At which pressure does the band gap of Zn2SeS (R3m) reach 1.52 eV, to within 0.01 eV? We answer this with PBEsol calculations in VASP. Only the settings 0, 1, 2 and 3 GPa are available for runs.

We start at 0 GPa and obtain 1.42 eV. Starting from an extreme setting gave a value that is too low. That leaves settings on one side only, and the next run, with 2 GPa, gives 1.52 eV. This result is close enough to 1.52 eV, so we stop here.